### The effective hole mass of crystals of two elements and a search for a target value

There are 10 crystals of two elements to choose from. The aim is an effective hole mass of 3.18 mₑ, within 0.10 mₑ. Candidates are calculated one after the other with LDA in Quantum ESPRESSO. Before these calculations, the structures were relaxed with another method. That method was PBEsol. We already have the minimum direct gap of each candidate from earlier calculations. The values are as follows.

| candidate | minimum direct gap (eV) |
|---|---|
| GeC5 (P3m1) | 2.6 |
| GeO2 (P4_12_12) | 3.3 |
| MgTe (wurtzite) | 2.3 |
| SnC (zinc blende) | 0.8 |
| ZnS (P6_3mc) | 2.0 |
| ZnSe (wurtzite) | 1.1 |
| SrO2 (I4/mmm) | 2.7 |
| CdS (wurtzite) | 0.9 |
| SiO2 (I-42d) | 5.6 |
| SiC (zinc blende) | 4.5 |

Within crystals of two elements, crystals with a larger minimum direct gap mostly show a larger effective hole mass. This comes from earlier results. It guides which candidate we try. First, GeC5 is calculated. Its effective hole mass is 0.47 mₑ. The value lies below the target. So the next candidate should have a larger minimum direct gap. We take SiO2, whose minimum direct gap is 5.6 eV. The result is 3.15 mₑ. This crystal meets the target within the tolerance. No further candidates are needed.